### Tuning the volume per atom of PdTe2 (CdI2 type) by pressure

This experiment determines, with PBEsol in Quantum ESPRESSO 7.5, the pressure at which PdTe2 (CdI2 type) has a volume per atom within 0.03 Å³ of 23.83 Å³. The available settings are limited to 0, 0.5, 1 and 2 GPa, and each run uses one of these.

Starting at 0 GPa, the calculation yields 23.99 Å³. The current result is too high. It is known that pressure lowers the volume per atom, so the search moves to 1 GPa, where the value is 23.66 Å³.

The last two runs, joined by a straight line, place the target at about 0.48 GPa. At 0.5 GPa, the nearest setting available, the result is 23.83 Å³. The value is within the tolerance, which ends the search after three runs.